The goal is a mean nearest-neighbour distance of 2.460 Å, within 0.020 Å. We test 14 crystals that contain tungsten one by one, using HSE12s in the unnamed code. The mean atomic mass is known for every candidate. It is listed below.

```
candidate	mean atomic mass (u)
Ta3WSi2 (Fmm2)	130
AlWS4 (C2/m)	57
TiWSi4 (F222)	57
WMo3N4 (P-3m1)	66
W2C (P-31m)	127
CoW (CsCl type)	121
WSi2 (I4/mmm)	80
AlGaW2S8 (Cm)	60
GaWS4 (C2/m)	64
NbW2Si6 (C222)	70
VWB4 (Pmma)	46
V3WSi2 (Fmm2)	65
Zr3WSi2 (Fmm2)	86
TaWMo4 (Cmmm)	125
```

In earlier results for crystals that contain tungsten, a larger mean nearest-neighbour distance mostly comes with a higher mean atomic mass. Candidates are chosen with this in mind.

First, VWB4: the mean nearest-neighbour distance is 1.920 Å. Since this is too low, a crystal with a higher mean atomic mass is taken next: CoW, with a mean atomic mass of 121 u, which gives 2.609 Å. This is too high, so a crystal with a lower mean atomic mass is next: WSi2, with 80 u. It gives 2.576 Å. Since the value is too high, we try V3WSi2. Its mean atomic mass of 65 u is lower. The result is 2.464 Å. The result is close enough to 2.460 Å, so this is the crystal looked for.